At which biaxial strain in the (001) plane does the band gap of Al2GaAsP2 (Cm) come to 1.87 eV, to within 0.02 eV? This is answered here by r2SCAN calculations using GPAW. The geometries used here had been relaxed with PBE. Calculations are available only at the settings 0, +1, +2 and +3 %.

Starting at +3 %, the calculation yields 1.50 eV. The first run was made at an extreme of the available settings, and the value obtained was too low. Only the settings on one side therefore remain, and +1 % is taken next. It gives 1.87 eV. The run at +1 % gives 1.87 eV, which satisfies the target. In all, two runs were required.